**Matching a target basal-plane phonon-limited hole mobility at 300 K among crystals that contain aluminium**

Which of 11 crystals that contain aluminium has a basal-plane phonon-limited hole mobility at 300 K of 703.24 cm²/(V s), within 30.00 cm²/(V s)? The basal-plane phonon-limited hole mobility at 300 K is calculated with PBEsol in Quantum ESPRESSO 7.5, one candidate at a time. The mobility also draws on other calculations: HSE06 bands from VASP, and GGA electron–phonon couplings from Quantum ESPRESSO.

Earlier calculations already give the band gap of each candidate:

| candidate | structure | band gap (eV) |
|---|---|---|
| Y2AlN3 | P-3m1 | 0.4 |
| GaAl3N4 | I-42m | 3.3 |
| AlB2PN2 | I-4m2 | 0.8 |
| Al2SbP | P-4m2 | 0.5 |
| ScAlN2 | P-4m2 | 2.1 |
| ScAl2GaN4 | R-3m | 1.2 |
| BaAlSiH | P3m1 | 0.6 |
| AlInP2 | R3m | 1.3 |
| YScAl2N4 | R3m | 0.2 |
| AlB2As3 | I-4m2 | 0.5 |
| AlBAs2 | P3m1 | 0.1 |

In earlier results for crystals that contain aluminium, a lower basal-plane phonon-limited hole mobility at 300 K mostly came with a larger band gap, so the band gap serves as a guide.

The first candidate is GaAl3N4, with a basal-plane phonon-limited hole mobility at 300 K of 31.37 cm²/(V s).

Since the value falls short, we turn to ScAlN2, with a smaller band gap of 2.1 eV. The result is 29.79 cm²/(V s).

The result for ScAlN2 moved away from the target, against the rule of thumb, so band gap is not all that counts. The search goes on. Since the value falls short, we turn to BaAlSiH, with a smaller band gap of 0.6 eV. The result is 122.45 cm²/(V s).

That is too low, so a crystal with a smaller band gap is next: AlBAs2, whose band gap is 0.1 eV. It gives 691.23 cm²/(V s).

That matches 703.24 cm²/(V s) closely enough, so this crystal is the one.